Question: which of 13 crystals of three elements has an effective hole mass of 1.04 mₑ, within 0.10 mₑ? The effective hole mass is calculated with PBEsol in the unnamed plane-wave code, one candidate at a time. Values of the band gap from earlier calculations are given for each candidate in the table below.

| candidate | band gap (eV) |
|---|---|
| HfSi4C5 (R3m) | 1.17 |
| Sc5AlN6 (P-6m2) | 0.70 |
| TiZnO3 (R-3) | 3.07 |
| InPbI3 (Cmcm) | 1.64 |
| SrSnS2 (P2_1/c) | 1.05 |
| AuBiS2 (P-6m2) | 0.65 |
| Cs4BrCl3 (Im-3m) | 4.95 |
| RuOsP4 (P2_1/c) | 0.66 |
| Cd5S4O (I-4m2) | 0.65 |
| Ba3SrO8 (Immm) | 2.23 |
| MoSnO5 (Pmc2_1) | 1.24 |
| GaB5P6 (P31m) | 0.84 |
| Al3AsP2 (P3m1) | 1.23 |

Earlier results for crystals of three elements show that those with a larger band gap mostly have a larger effective hole mass. This guides the choice of candidates. First, Ba3SrO8 is calculated, giving 2.69 mₑ. Too high. Moving to a smaller band gap, AuBiS2 (0.65 eV) is calculated next and gives 0.45 mₑ. The straight line through the two latest results reaches the target near a band gap of 1.07 eV. The nearest candidate left is SrSnS2, at 1.05 eV, which gives 0.22 mₑ. With SrSnS2 the result moved away from the target. The dependence on band gap is only approximate, and further candidates are tried. Since the result falls short of the target, the search turns to InPbI3, whose band gap is larger, at 1.64 eV. Its result is 0.99 mₑ. This is within the tolerance of the target, so this crystal is the one sought.